Using G0W0@PBEsol in VASP, we look for the biaxial strain in the (001) plane that brings the minimum direct gap of GaAl3N4 (Pm-3m) to 3.427 eV, within 0.020 eV. Before these calculations, the structures had been relaxed with another method, PBEsol. Keep in mind that the settings are fixed in advance. Only 0, +0.75, +1.5 and +2.25 % can be used.

The first run, at 0 %, gives 3.539 eV. The first run used a setting at one end of the range, and its value came out too high. Only settings on one side remain, so the next run uses +1.5 %. It gives 3.290 eV.

A straight line through the last two runs reaches the target at about +0.67 %. The nearest available setting is +0.75 %, which gives 3.415 eV. Since this is close enough to 3.427 eV, the search is complete.